The task is to identify which of 9 copper-doped crystals has a substitution energy of 1.564 eV, within 0.050 eV. The substitution energy is calculated for one candidate at a time with MACE-MPA-0 in MACE. The following table summarises the distance to the site's neighbours of the candidates, taken from earlier calculations.

```
candidate   crystal structure                      defect  mean distance to neighbours (Å)
Mg2SiSnN4                 I-4  Cu-doped, cell of 32 atoms                           2.0826
Li3NbS4                 P-43m  Cu-doped, cell of 32 atoms                           2.3839
Al2CoRh                P4/mmm  Cu-doped, cell of 32 atoms                           2.5396
PdSe                   P4_2/m  Cu-doped, cell of 32 atoms                           2.4657
MnFeNi5Pt                Immm  Cu-doped, cell of 32 atoms                           2.5285
ZrAg5                  P4/mmm  Cu-doped, cell of 24 atoms                           2.9536
SnTe                rock salt  Cu-doped, cell of 32 atoms                           3.1113
PdSe2                    Pa-3  Cu-doped, cell of 24 atoms                           2.6212
ZnCd3Te2S2               Cmm2  Cu-doped, cell of 32 atoms                           2.4888
```

Within copper-doped crystals, earlier results show a lower substitution energy for most of those with a larger distance to the site's neighbours. This serves as a guide in choosing among the candidates.

For Cu-doped ZnCd3Te2S2, the first candidate, the calculated substitution energy is 0.968 eV. To raise the result, the next crystal has a smaller distance to the site's neighbours: Cu-doped Li3NbS4, at 2.3839 Å. Its calculation gives 1.566 eV. This crystal matches the target of 1.564 eV within the tolerance. The search ends after two runs.